# Finding the strain along [001] under uniaxial stress that gives Fe3CoNiPd (Cm) a chosen density

This section looks for the strain along [001] under uniaxial stress that gives Fe3CoNiPd (Cm) a density of 9.307 g/cm³, allowing a tolerance of 0.007 g/cm³. The calculations were carried out with PBEsol in the unnamed plane-wave code. It should be said that runs could only be carried out at -1.2, 0, +1.2 and +2.4 %, and no intermediate settings were considered.

At 0 %, the first calculation gives 9.319 g/cm³. It is known that stretching a crystal usually lowers its density. As the result up to this point was too high, this pointed towards +1.2 %, which gave 9.285 g/cm³. The search found no setting within the tolerance. The results for 0 % and +1.2 %, which are neighbours, lie on either side of the target of 9.307 g/cm³. Of these, 0 % is closer, with 9.319 g/cm³. By linear interpolation, the target would be reached at about +0.4 %.